Problem: at which biaxial strain in the (10-10) plane does the mean nearest-neighbour distance of Nb2CN (R-3m) reach 2.2058 Å, within 0.0006 Å? Calculations with PET-OMat-S in UPET 0.3.1 answer this. Only the following settings are available: -1, 0, +1 and +2 %.

At 0 %, the first run gives 2.2171 Å. So far the result is too high, and stretching a crystal usually moves its atoms apart. This points to −1 % as the next setting. It gives 2.2057 Å. Since this lies within the tolerance of the target value, no further runs are needed.